**Worked example: the biaxial strain in the (010) plane at which VW3 (Cmmm) reaches a given density**

For VW3 (Cmmm) we seek the biaxial strain in the (010) plane that brings its density to 16.33 g/cm³, allowing a tolerance of 0.02 g/cm³. The calculations are run with PET-OMAD-S in UPET 0.3.1. We are restricted to the settings 0, +0.8, +1.6 and +2.4 %, since runs are possible at these and at no others.

We begin at +2.4 % and obtain 16.18 g/cm³. As the current value is too low and stretching a crystal usually lowers its density, the search moves to +1.6 %. This gives 16.32 g/cm³. This is within the tolerance, so the search stops here.